**Pressure needed for a chosen mean nearest-neighbour distance in SmO (rock salt)**

I look for the pressure that gives SmO (rock salt) a mean nearest-neighbour distance of 2.4768 Å, within 0.0040 Å. Method: PBE, run in VASP. I have no settings other than 0, 3, 6 and 12 GPa to work with.

Starting point 0 GPa. Result: 2.5179 Å.
So far the result is too high. I know that pressure usually brings the atoms closer together. That points to 6 GPa, and there I got 2.4750 Å.
This is close enough to 2.4768 Å. The search ends after two runs.